This brief records a search among 13 crystals that contain yttrium for a band gap of 5.109 eV (tolerance 0.200 eV). Each candidate is calculated in turn with ABINIT at the PBEsol level.

Values of the volume per atom, known from earlier calculations, are listed for all candidates below.

```
candidate	structure	volume per atom (Å³)
YInO3	R32	13.601
Y2Hf2O7	C2/m	15.869
Y3InO	Pm-3m	21.028
YScInN3	P3m1	12.659
Y3AlO	Pm-3m	20.412
Y3GaC	Pm-3m	22.211
Y4HfTi3O14	R-3m	11.809
LaYAl2O6	R32	10.429
YRh2	cubic Laves	17.212
Cs2YAgCl6	Fm-3m	29.597
YAlO3	R-3c	10.019
Y2Ti2O7	C2/m	14.519
YScAlGaN4	Cm	11.271
```

In earlier results for crystals that contain yttrium, the volume per atom and the band gap mostly move in opposite directions, so that a larger volume per atom tends to accompany a smaller band gap. This informs the choice of candidate.

Y3GaC is calculated first. Its band gap is 0.000 eV.

Since the value falls short of the target, the next candidate has a smaller volume per atom. This is LaYAl2O6 (10.429 Å³), which yields 4.530 eV.

The last value being too low, YAlO3 follows, with a smaller volume per atom of 10.019 Å³. It returns 5.073 eV.

This crystal therefore meets the requirement, and the search concludes after three runs.